# Thickness of a film with (10-10) faces required for a target work function in TaNb2N3 (R32)

Calculations with rev-vdW-DF2 in CP2K are used to find the thickness of a film with (10-10) faces at which TaNb2N3 (R32) has a work function of 4.348 eV, within 0.008 eV. All structures had previously been relaxed using PBEsol. Runs are possible only at the following settings: 4.4, 5.9, 7.3 and 8.8 Å.

The first run, at 4.4 Å, gives 4.183 eV. 5.9 Å was chosen next and gave 4.323 eV. It was selected because the first run, made at an extreme setting, gave a value that was too low, which leaves only the settings on one side. The last step went the right way but not far enough, so 8.8 Å, further on, is run next. It gives 4.388 eV. The target is enclosed by the runs at 5.9 Å and 8.8 Å, so 7.3 Å is calculated next and gives 4.343 eV. The result is close enough to 4.348 eV, so the search is ended. In total, four runs were made.